We ask at which thickness of a film with (110) faces the minimum direct gap of SnSe2 (I-42d) reaches 2.174 eV, within 0.010 eV. We answer this with HSE06@PBE calculations in GPAW 26.7.0. The crystal structures were relaxed beforehand with PBE. Calculations are available only at 8.9, 13.4, 17.8 and 22.3 Å.

We begin with 17.8 Å, which gives 2.001 eV. The result lies below the target. A second run at 13.4 Å is needed to find the direction. It yields 2.061 eV. The last step approached the target without reaching it. We push on to 8.9 Å and obtain 2.175 eV. This is within the tolerance, so no further run is needed.

The full sequence of runs is summarized below.

```
thickness (Å),minimum direct gap (eV)
17.8,2.001
13.4,2.061
8.9,2.175
```